**Zr3PbO4F6 (Fm-3m): finding the pressure that gives the wanted maximum zone-centre phonon frequency without LO shift**

I wanted the pressure at which Zr3PbO4F6 (Fm-3m) has a maximum zone-centre phonon frequency without LO shift of 704.8 cm⁻¹, to within 3.0 cm⁻¹. To find it, I ran r2SCAN in the unnamed plane-wave code. The only settings available for runs are 0, 4, 8, 12 and 16 GPa.

First run: 0 GPa, result 663.8 cm⁻¹.
The next run uses 8 GPa and gives 690.8 cm⁻¹. I chose it because the first run, made at the extreme setting, gave a result that was too low, so only settings on one side were left.
Drawing a straight line through the last two results puts the target near 12.1 GPa. So next is 12 GPa, giving 703.4 cm⁻¹.
That is within the tolerance, so the search ends here.